The task is to find the biaxial strain in the (10-10) plane at which GaP (R-3m) has a volume per atom of 20.73 Å³, to within 0.02 Å³. The volume per atom is calculated with CHGNet 0.3.0 in the chgnet package. Calculations can only be carried out at the following settings: -2.4, -1.6, -0.8 and 0 %.

A first run is made at −0.8 %, and it gives 20.85 Å³.

It is known that stretching a crystal usually gives it more volume. Since the value so far is too high, this points the search toward −2.4 %, and that setting gives 20.57 Å³.

A linear estimate based on the last two runs gives about −1.49 %. Running at the nearest setting, −1.6 %, yields 20.72 Å³.

This meets the target of 20.73 Å³ within the tolerance, and the search ends.